It is to be determined at which biaxial strain in the (0001) plane the density of TaNb5N6 (P-62m) reaches 9.053 g/cm³, within 0.020 g/cm³. This is answered by calculations with revPBE in SIESTA. No setting other than -1.6, -0.8, 0, +0.8 and +1.6 % can be used in a run.

Starting at 0 %, the first result is 9.266 g/cm³. The next setting is +0.8 %, since the value so far is too high and stretching a crystal usually lowers its density. The run with +0.8 % returns 9.157 g/cm³. The last two runs are joined by a straight line, which meets the target at roughly +1.56 %. A run at +1.6 %, the nearest available setting, yields 9.052 g/cm³. This result is accepted as within the tolerance, and the search is concluded.

All runs described above are listed in the table below in the order in which they were carried out.

```
strain (%),density (g/cm³)
0,9.266
0.8,9.157
1.6,9.052
```